# Picking one of the crystals that contain germanium by its band gap

The question was which of 11 crystals that contain germanium had a band gap of 1.153 eV, within 0.100 eV. We calculated the band gap one candidate at a time, with HSE06@PBE in GPAW 26.7.0. We did not relax the structures here. That had been done earlier with PBE.

For each candidate, the mean atomic mass was known in advance. The table gives it.

```
candidate	mean atomic mass (u)
SiGe (Pmna)	50.4
GeSnTeS (Cm)	87.8
HfSi2GeO8 (R3m)	36.3
Si4Ge (C2/m)	37.0
ZrSi3GeSnN8 (Pm)	34.2
HfGe2SnO6 (P4/mmm)	53.8
Si3Ge4Sn (I2_12_12_1)	61.7
RbNaGeAs2 (Ima2)	66.2
SiGe3O8 (P2)	31.2
HfGeSn2N4 (Cm)	68.1
Cs2Ge2I3Br3 (Pmmm)	103.1
```

For crystals that contain germanium, earlier data linked mean atomic mass and band gap. A higher mean atomic mass mostly came with a smaller band gap. That guided which candidate we tried. HfSi2GeO8 was calculated first. The band gap was 5.676 eV. This was too high. We picked Cs2Ge2I3Br3, with a higher mean atomic mass of 103.1 u. The result was 1.117 eV. Cs2Ge2I3Br3 met the target with 1.117 eV. We stopped after two runs.